Identification of a crystal with the required band gap among crystals of space group P2_1/c that contain chlorine

The band gap is calculated with r2SCAN+D3(BJ) in VASP 6.6.1 for one candidate at a time, until one of 9 crystals of space group P2_1/c that contain chlorine gives 2.29 eV within 0.07 eV.

For each candidate, the known mean atomic mass is given in the following table.

```
candidate      mean atomic mass (u)
C5Cl4                          22.4
ZnH10C10N2Cl4                  13.5
Te3Cl2                         90.7
SnH20Se2C8Cl4                  15.3
S3Cl2                          33.4
Se3Cl2                         61.6
TeH3CCl3                       31.1
H3CCl                          10.1
AuCl3                          75.8
```

Among crystals of space group P2_1/c that contain chlorine, a higher mean atomic mass has mostly been found together with a smaller band gap in earlier calculations, and the search is guided accordingly.

The first candidate is AuCl3, with a band gap of 1.39 eV. Too low. A lower mean atomic mass is chosen next, that of Se3Cl2 (61.6 u), which yields 1.83 eV. The result is too low. S3Cl2, whose mean atomic mass is lower at 33.4 u, follows and gives 1.98 eV. This is too low, so a crystal with a lower mean atomic mass is taken next: C5Cl4, with 22.4 u. It gives 2.33 eV. The crystal sought is thus identified after four runs.